At which biaxial strain in the (100) plane does the volume per atom of CoPdPt2Si4 (Pm) reach 14.200 Å³, within 0.030 Å³? We answer this with calculations using PBE in CP2K. Only the following settings can be used in a run: -2, -1, 0, +1 and +2 %.

At 0 %, the first run gives 14.358 Å³.

The next run uses -2 % and gives 14.046 Å³. This choice follows from two facts: the value so far is too high, and stretching a crystal usually gives it more volume.

A linear estimate from the last two runs puts the target near -1.0 %. We use the closest available setting, -1 %. It gives 14.199 Å³.

The value is close enough to the target of 14.200 Å³, so no further run is needed.